Searching among crystals of space group Pnma for a particular longitudinal speed of sound

Which of 15 crystals of space group Pnma has a longitudinal speed of sound of 3.637 km/s, within 0.200 km/s? I calculated the longitudinal speed of sound with PBEsol in the unnamed plane-wave code, one candidate at a time.

The table gives the mean atomic mass of each candidate, which I knew beforehand:

| candidate | mean atomic mass (u) |
|---|---|
| TlAgSe | 130.41 |
| BaZrS3 | 64.95 |
| Al2Ru | 51.68 |
| NiSi | 43.39 |
| PdSi | 67.25 |
| ZrO2 | 41.07 |
| LaInSe3 | 98.13 |
| GaIr | 130.97 |
| TlAgS | 114.77 |
| PtSi | 111.58 |
| AgSbS | 87.23 |
| ScTa3O9 | 56.29 |
| TiO2 | 26.62 |
| IrGe | 132.43 |
| Lu3NbO7 | 66.35 |

Among crystals of space group Pnma, earlier results suggest that a higher mean atomic mass mostly goes with a lower longitudinal speed of sound. That gave me a way to choose.

The first candidate is TiO2, and its longitudinal speed of sound comes out as 6.265 km/s.

That is too high, so next comes a crystal with a higher mean atomic mass: AgSbS, with 87.23 u. It gives 3.501 km/s.

This is the crystal I was looking for, and the search ends after two runs.